Choosing the biaxial strain in the (0001) plane that gives HfSn2 (P6_222) a wanted density

We want the biaxial strain in the (0001) plane at which HfSn2 (P6_222) has a density of 10.340 g/cm³, give or take 0.030 g/cm³. To find it we run PBEsol calculations with the unnamed plane-wave code. Keep in mind, though, that runs are possible at -1.2, 0, +1.2 and +2.4 % and nowhere in between.

First we try 0 %. That gives 10.559 g/cm³. The value so far is too high, and since stretching a crystal usually lowers its density, the next setting to try is +2.4 %, which gives 10.145 g/cm³. Following a straight line through the last two results lands us near +1.3 %. Running at the closest setting, +1.2 %, we get 10.348 g/cm³. This lands close enough to 10.340 g/cm³, so we are done after three runs.